Search over 12 crystals that contain aluminium for a band gap of 1.772 eV, within 0.200 eV. Method: HSEsol. Program: VASP 6.6.1. One candidate per run. The crystal structures come from an earlier relaxation with r2SCAN.

The table lists the mean atomic mass of all candidates, known beforehand.

| candidate | mean atomic mass (u) |
|---|---|
| LuYAl2O6 (P-3m1) | 41.38 |
| YAlIn2N4 (P1) | 50.19 |
| AlGa2SbAs2 (P3m1) | 73.01 |
| Al5BN6 (P3m1) | 19.15 |
| AlRu (CsCl type) | 64.03 |
| YScAl2O6 (P-3m1) | 28.38 |
| Al3Ga2Sb5 (Imm2) | 82.92 |
| AlGa2SbP4 (Amm2) | 51.51 |
| Al2GaB3P6 (P3m1) | 28.50 |
| Sc3AlGaN5 (Cm) | 30.16 |
| Al8Pt5Ru3 (Pm-3m) | 93.40 |
| AlHgSbS (R3m) | 95.35 |

For crystals that contain aluminium, earlier results indicate that the band gap is mostly smaller where the mean atomic mass is higher. The search uses this to decide which candidate to try. The first candidate is Al3Ga2Sb5. Its band gap is 1.425 eV. Below the target. A lower mean atomic mass is needed, so AlGa2SbAs2 comes next, with 73.01 u. Its result is 0.426 eV. The result for AlGa2SbAs2 moved away from the target, against the rule of thumb. So the mean atomic mass is not all that counts. The search goes on. To bring the result up, we pick a crystal with a lower mean atomic mass, namely AlGa2SbP4 at 51.51 u. The calculation gives 0.000 eV. AlGa2SbP4 goes against the rule of thumb. Its result is further from the target. The mean atomic mass alone does not decide. The search continues. To raise the value toward the target, a crystal with a lower mean atomic mass is chosen next: Sc3AlGaN5, at 30.16 u, which gives 1.864 eV. This crystal meets the target. Done.